**The pressure that gives SnAs (rock salt) a chosen phonon-limited resistivity at 300 K**

The task is to find the pressure that brings the phonon-limited resistivity at 300 K of SnAs (rock salt) to 7.35 μΩ cm, within 0.10 μΩ cm. Each run uses r2SCAN in the unnamed code. Only the settings 0, 1.5, 3 and 4.5 GPa are available for this search.

The search begins at 0 GPa, which yields 9.42 μΩ cm.

The first result, from a setting at the end of the range, lies above the target. The remaining settings all lie on one side, and the search picks 3 GPa from them. This run returns 7.28 μΩ cm.

This result is close enough to 7.35 μΩ cm, and the search ends after two runs.

Between the runs, interpolation gives about 2.90 GPa for exactly 7.35 μΩ cm.